Selecting, from crystals that contain arsenic, a crystal of given band gap

The question considered here is which of 8 crystals that contain arsenic reaches a band gap of 0.83 eV to within 0.06 eV. Calculations in VASP with PBE+D3(BJ) address it, candidate by candidate. The crystal structures used in these calculations had previously been relaxed with PBEsol.

For all candidates, the mean atomic mass is known in advance and is given below.

| candidate | mean atomic mass (u) |
|---|---|
| CuHg4As3 (P-6m2) | 136 |
| Ga2InSb2As (P3m1) | 95 |
| Cd2As2O7 (C2/m) | 44 |
| Li8AlGaIn4As2 (C2/m) | 48 |
| AlGa2As3 (Imm2) | 65 |
| Al4AsP3 (Cm) | 34 |
| Al2BSbAs2 (Imm2) | 56 |
| Al3GaInAs5 (Imm2) | 64 |

Among crystals that contain arsenic, a higher mean atomic mass has generally been found to accompany a smaller band gap in earlier results. The selection of candidates is guided accordingly. Starting with CuHg4As3, the calculated band gap is 0.00 eV. Since the result falls short of the target, the next candidate is chosen with a lower mean atomic mass. This is Ga2InSb2As, with a mean atomic mass of 95 u, and its calculation yields 0.00 eV. To raise the result, a candidate with a lower mean atomic mass is selected, namely Al2BSbAs2 (56 u). It yields 0.84 eV. For Al2BSbAs2, the result of 0.84 eV meets the target of 0.83 eV, so the search concludes after three runs.